The question is at which pressure the density of Ta2O5 (Cmmm) reaches 7.88 g/cm³, to within 0.01 g/cm³. We answer it by calculation with LDA in Quantum ESPRESSO. We should keep in mind that runs can only be made at the following settings: 0, 1.5, 3, 4.5 and 6 GPa.

A first run at 0 GPa yields 7.74 g/cm³. The value so far is too low. Since pressure raises the density, the next setting should lie on the side this indicates, and so we take 1.5 GPa, which gives 7.79 g/cm³. A linear estimate from the last two runs puts the target at roughly 4.2 GPa. The nearest setting is 4.5 GPa, which gives 7.88 g/cm³. That meets the tolerance, and we can stop after three runs.